Goal: find the biaxial strain in the (111) plane at which the density of Ti (fcc) equals 4.48 g/cm³ to within 0.01 g/cm³. Method: r2SCAN calculations in the unnamed code. The available settings are -0.8, 0, +0.8 and +1.6 %. Values between them cannot be run.

At −0.8 %, the first run gives 4.63 g/cm³. At this point the result is too high. It is known that stretching a crystal usually lowers its density. Applying this, the next setting is 0 %, and the run gives 4.58 g/cm³. A straight line through the last two runs reaches the target at about +1.60 %. The nearest available setting is +1.6 %, and it gives 4.48 g/cm³. This lies within the tolerance around the target, and the search is complete after three runs.